## Finding the strain along [110] under uniaxial stress that gives Ir (fcc) a target density

Target: a density of 22.926 g/cm³ ± 0.020 g/cm³ for Ir (fcc). The setting varied is strain along [110] under uniaxial stress, and each run is an rMS-RPBEl calculation in VASP 6.6.1. The available settings are limited to -0.8, 0, +0.8 and +1.6 %.

A first calculation at 0 % returns 22.823 g/cm³. The value so far is too low. Since stretching a crystal usually lowers its density, the next run used -0.8 %, which gave 22.925 g/cm³. The result falls within the tolerance, which completes the search.